The aim here is to find the biaxial strain in the (001) plane at which CsPbCl3 (cubic perovskite) attains a mean nearest-neighbour distance of 2.9701 Å, to within 0.0030 Å. The answer comes from calculations with PBEsol, run in VASP 6.6.1. Calculations are available only at the following settings: -3, -2, -1 and 0 %.

An initial run is made at 0 %, and it gives 3.0391 Å.

It is well established that stretching a crystal usually moves its atoms apart. As the current result was too high, the setting -1 % was the sensible next choice, and it returned 3.0159 Å.

A straight line through the last two runs reaches the target at about -3.0 %. The nearest available setting is -3 %, which gives 2.9697 Å.

The value is acceptably close to 2.9701 Å, and no further runs are required.

For reference, all of the runs discussed so far are collected in the following table, in the sequence in which they were made.

| strain (%) | mean nearest-neighbour distance (Å) |
|---|---|
| 0 | 3.0391 |
| -1 | 3.0159 |
| -3 | 2.9697 |